The aim was to find the pressure for which the minimum direct gap of H11C16N3 (P-1) equals 1.660 eV to within 0.020 eV. To this end, LDA calculations were run with VASP 6.6.1. The crystal structures had been relaxed beforehand with HSE06+D3. Only the settings 0, 1, 2, 3 and 4 GPa can be used for the runs.

A first calculation was made at 0 GPa, yielding 1.872 eV.

A value above the target was obtained in the first run, which used a setting at one end of the range. The search is therefore continued on the one remaining side, with 2 GPa. The result is 1.663 eV. The target of 1.660 eV is thus met within the tolerance, and the search is ended after two runs.